The biaxial strain in the (100) plane at which In2Si2O7 (C2/m) reaches a chosen volume per atom

For In2Si2O7 (C2/m), the volume per atom is to be brought to 12.691 Å³, within 0.020 Å³, by choosing the biaxial strain in the (100) plane. Calculations with PBE in VASP at different settings settle the question. Calculations are available only at 0, +0.75, +1.5 and +2.25 %, so the answer has to be chosen from among these settings.

The first run, at 0 %, gives 12.419 Å³. As the value we have is too low, we use the fact that stretching a crystal usually gives it more volume to decide where to go next. This points to +1.5 %, for which the calculation gives 12.629 Å³. Drawing a straight line through the last two results, we expect the target near +1.94 %. We therefore run at +2.25 %, the closest available setting, and obtain 12.732 Å³. Since no further setting lies between +1.5 % and +2.25 %, and neither of their results is within the tolerance of the target, no setting satisfies the condition. The closest is +2.25 %, which gives 12.732 Å³. Linear interpolation between the two results suggests that 12.691 Å³ would be met at about +1.95 %.